**Selecting from crystals that contain molybdenum by volume per atom**

The task is to find which of 10 crystals that contain molybdenum has a volume per atom of 10.19 Å³, within 0.10 Å³. The volume per atom is calculated for one candidate at a time, with rMS-RPBEl in VASP.

The following list gives the known mean atomic mass for all candidates.

<table>
<tr><th>candidate</th><th>structure</th><th>mean atomic mass (u)</th></tr>
<tr><td>TiIrWMo</td><td>F-43m</td><td>130.0</td></tr>
<tr><td>WMo2</td><td>P4/mmm</td><td>125.2</td></tr>
<tr><td>TiVIrMo</td><td>F-43m</td><td>96.7</td></tr>
<tr><td>TaMo2</td><td>P4/mmm</td><td>124.3</td></tr>
<tr><td>CoMo2</td><td>I4/mcm</td><td>83.6</td></tr>
<tr><td>Ta3Mo2</td><td>R-3m</td><td>146.9</td></tr>
<tr><td>WMo3N4</td><td>P-6m2</td><td>66.0</td></tr>
<tr><td>ZrTiIrMo</td><td>F-43m</td><td>106.8</td></tr>
<tr><td>TiTaIrMo</td><td>F-43m</td><td>129.2</td></tr>
<tr><td>Pt3Mo</td><td>I4/mmm</td><td>170.3</td></tr>
</table>

Since earlier results for crystals that contain molybdenum show that a higher mean atomic mass mostly comes with a larger volume per atom, we choose the next candidate with this in mind.

1. The first candidate is Pt3Mo, whose volume per atom comes out at 14.94 Å³.
2. The value is too high. A lower mean atomic mass should help, so we take TiVIrMo, whose mean atomic mass is 96.7 u, and obtain 14.45 Å³.
3. That is too high, so the next candidate should have a lower mean atomic mass: WMo3N4, with 66.0 u, which gives 10.16 Å³.

This crystal satisfies the target of 10.19 Å³, which ends the search.